# Screening crystals with the zinc-blende structure for a given lattice thermal conductivity at 300 K

Using UPET with PET-OMat-S+D3(BJ), the lattice thermal conductivity at 300 K is calculated for candidates from 10 crystals with the zinc-blende structure, one at a time, until one reaches 117.9 W/(m K) within 10.0 W/(m K).

Earlier calculations give the following values of transverse speed of sound for the candidates.

```
candidate  transverse speed of sound (km/s)
BN                                    10.18
AlSb                                   2.58
HgS                                    1.50
CdSe                                   1.61
AlP                                    4.48
AlAs                                   3.27
GaP                                    3.52
AlN                                    6.24
GaAs                                   2.74
InP                                    2.52
```

For crystals with the zinc-blende structure, previous results indicate that the lattice thermal conductivity at 300 K is mostly higher where the transverse speed of sound is higher, and the search makes use of this.

The first candidate is HgS, whose lattice thermal conductivity at 300 K comes out at 1.4 W/(m K). The value falls short of the target, so the next candidate should have a higher transverse speed of sound. GaAs, at 2.74 km/s, gives 35.2 W/(m K). Drawing a straight line through the two latest results gives a transverse speed of sound of about 5.77 km/s. AlN, with 6.24 km/s, is the nearest of those remaining and gives 320.8 W/(m K). A straight line through the two most recent results gives an estimated transverse speed of sound of 3.75 km/s for the target. GaP, whose transverse speed of sound of 3.52 km/s is the nearest available, gives 111.3 W/(m K). This meets the target of 117.9 W/(m K) to within tolerance, and the search among the crystals ends.